**Matching a required band gap within a set of crystals that contain tin**

Out of 14 crystals that contain tin, the search looks for one with a band gap of 3.0 eV ± 0.1 eV. Each candidate is calculated in turn with optB88-vdW in SIESTA. Structural relaxation was carried out separately, with PBEsol, before the properties were computed.

The following table gives the known mean atomic mass for all candidates.

| candidate | structure | mean atomic mass (u) |
|---|---|---|
| Si4Ge3SnC2 | Cm | 47.30 |
| Sr2ZrSnO6 | I4/m | 48.12 |
| CuAuSn2 | P-3m1 | 124.48 |
| Sn2TeS | R-3m | 99.27 |
| Si5Sn | I-4m2 | 43.19 |
| SnSiO4 | C222_1 | 35.13 |
| Ag2PdSn | F-43m | 110.22 |
| Si2GeSn3N8 | Pm | 42.64 |
| ZrNbSn2O8 | P-4m2 | 45.80 |
| Si5Sn | Pm | 43.19 |
| CaSn3Pb2O9 | P4mm | 63.64 |
| Pt3Sn | Cu3Au type | 175.99 |
| Na6WSnO8 | P2 | 35.53 |
| CdCu2SnO4 | C2/m | 52.78 |

Earlier results for crystals that contain tin show that those with a higher mean atomic mass mostly have a smaller band gap. This guides the choice of the next candidate.

The search starts with Na6WSnO8, which gives 2.6 eV. Since the result is below target, SnSiO4 is chosen for its lower mean atomic mass of 35.13 u. It gives 3.0 eV. The result is close enough to 3.0 eV, so this is the crystal that was looked for. The search took two runs.